The question addressed here was at which strain along [001] under uniaxial stress the volume per atom of Ta4WC5 (I4/m) would equal 11.266 Å³ to within 0.020 Å³. It was answered with PBE calculations in Quantum ESPRESSO 7.5. The grid of settings comprised 0, +1.5, +3 and +4.5 % only.

The initial setting was +4.5 %, giving 11.382 Å³. The value obtained so far was too high. Since stretching a crystal usually gives it more volume, the next run used +1.5 %, which gave 11.148 Å³. From the last two points, a linear estimate put the target at roughly +3.0 %. The closest setting, +3 %, was used next and gave 11.259 Å³. This was within the tolerance, and the search ended.

The following table summarizes every run carried out for this section, in chronological order.

```
strain (%)  volume per atom (Å³)
4.5                       11.382
1.5                       11.148
3                         11.259
```